The strain normal to the plane of AlGa2As2P (Imm2) is to be brought to 0.72 %, within 0.09 %, by adjusting the biaxial strain in the (001) plane. All runs use PBE in VASP. Only the settings -1, -0.5, +0.5 and +1 % are accessible to the calculations.

A first calculation is made at -1 %, with the result 0.89 %.

At this stage the result is too high. It is known that a crystal that is stretched in a plane usually gets thinner across it. The search therefore moves to -0.5 %, where the value is 0.44 %.

Although the target of 0.72 % lies between the results for the neighbouring settings -1 % and -0.5 %, neither is within the tolerance. The closest result belongs to -1 %, namely 0.89 %. By linear interpolation, the target would be reached at approximately -0.81 %.